Target: a minimum direct gap of 3.24 eV for Ba2ZrSnO6 (P4/mmm), to within 0.01 eV, by varying the biaxial strain in the (001) plane. Calculations were done with rSCAN in VASP. All structures were relaxed with PBEsol before these calculations. We can carry out calculations at -0.5, 0, +0.5 and +1 %, and at no other settings.

We started at 0 %, which gives 3.20 eV. The value is below the target. With only one point the direction is unclear, so a second run at +0.5 % was made, giving 3.15 eV. The last two points, joined by a straight line, meet the target at about -0.40 %. We used -0.5 %, the nearest setting, which gives 3.25 eV. That is within the tolerance of the target, so the search stops here.